### Crystals of three elements: looking for a suitable band gap

Among 16 crystals of three elements, the aim was to find one whose band gap is 2.3 eV, give or take 0.3 eV. Each candidate was calculated in turn with G0W0@PBE, using VASP. These calculations start from structures relaxed earlier with PBE.

Here are the candidates with their mean atomic mass, which we already know:

| candidate | structure | mean atomic mass (u) |
|---|---|---|
| Al2InAs3 | P3m1 | 66 |
| NaBF4 | Cmcm | 18 |
| WSO6 | R-3 | 39 |
| Ga2PN | P-4m2 | 46 |
| HfSn3O8 | Cmmm | 55 |
| Zr3HfO8 | Pmmm | 48 |
| TiGeO3 | P4mm | 34 |
| AlGaSe3 | Cc | 67 |
| ZrHfSe4 | P-4m2 | 98 |
| Si3GeO8 | Immm | 24 |
| Al3BAs4 | P-4m2 | 49 |
| Tl3SbTe3 | R3m | 160 |
| BaSnF6 | R-3 | 46 |
| PbTiO3 | R3m | 61 |
| LiNbS2 | P6_3/mmc | 41 |
| LiCuO2 | C2/m | 26 |

Among crystals of three elements, a higher mean atomic mass usually goes with a smaller band gap, at least in earlier results. That steered which candidates I picked.

1. The first candidate was Si3GeO8, with a band gap of 6.0 eV.
2. That is too high, so the next candidate had a higher mean atomic mass: PbTiO3, at 61 u. It gave 4.1 eV.
3. A linear estimate based on the last two runs points to a mean atomic mass of about 96 u, so I took ZrHfSe4, whose mean atomic mass of 98 u is the nearest remaining. It gave 0.7 eV.
4. Going by a straight line through the last two results, the target should lie at a mean atomic mass near 81 u. I chose AlGaSe3 (67 u), the closest of those not yet tried, and got 2.3 eV.

So this is the crystal in question, and the search ended after four runs.